## Adjusting biaxial strain in the (0001) plane to reach a target maximum zone-centre phonon frequency without LO shift for ZnS (P6_3mc)

PBEsol calculations in VASP 6.6.1 are used to find the biaxial strain in the (0001) plane at which ZnS (P6_3mc) has a maximum zone-centre phonon frequency without LO shift of 345.3 cm⁻¹, to within 0.6 cm⁻¹. Calculations can be done at -2.25, -1.5, -0.75 and 0 % only.

Run 1 at 0 % yields 338.0 cm⁻¹.

With the first run at one end of the range and its value too low, there is only one direction left to search. -0.75 % comes next and yields 341.3 cm⁻¹.

From a linear estimate, the target lies at about -1.66 %. Running the nearest setting, -1.5 %: 345.3 cm⁻¹.

This meets the target within the tolerance, and no further runs are needed.